## Finding the biaxial strain in the (0001) plane that gives Zn3CdO4 (R3m) a chosen in-plane stress

We want the in-plane stress of Zn3CdO4 (R3m) to come to 3.0 GPa, give or take 0.3 GPa, by changing the biaxial strain in the (0001) plane. Each run is a calculation with PBEsol in VASP 6.6.1. Only the following settings are available for runs: -1.5, -0.75, +0.75 and +1.5 %.

The run at -0.75 % comes first and gives -1.5 GPa. Because more stretching needs more tensile stress, a result that is too low points toward +0.75 %. Running at +0.75 %, we obtain 1.5 GPa. Drawing a straight line through the last two results, we expect the target near +1.50 %. We run at +1.5 %, the closest setting available, and obtain 2.9 GPa. We have reached the target of 3.0 GPa within the tolerance, which ends the search.